For RbI (rock salt), the share of Rb replaced by Cs is sought at which the longitudinal speed of sound equals 2.23 km/s, with a tolerance of 0.01 km/s. The values are obtained from calculations with PBEsol in VASP. The set of permitted settings comprises 0, 25, 50, 75 and 100 % and nothing beyond these.

At 75 %, the first run produces a value of 2.09 km/s.
As the value is too low and the direction of change is not yet known, a second run at 25 % is performed, with a result of 2.17 km/s.
Although the previous step moved toward the target, it fell short. The search continues further at 0 %, which yields 2.23 km/s.
The target is thereby reached within the tolerance, and the search closes after three runs.